At what biaxial strain in the (0001) plane does the volume per atom of In2SeS (R3m) reach 27.75 Å³, to within 0.03 Å³? We answer this with PBE+D3(BJ) calculations in GPAW. Since calculations could be done at 0, +0.75, +1.5 and +2.25 % only, the question must be answered among these values.

The search opens with a run at 0 %, which gives 27.50 Å³.

With the value too low, the relevant fact is that stretching a crystal usually gives it more volume. Accordingly the next run uses +0.75 %, giving 27.74 Å³. We have thus reached 27.75 Å³ within the tolerance, and the search finishes here.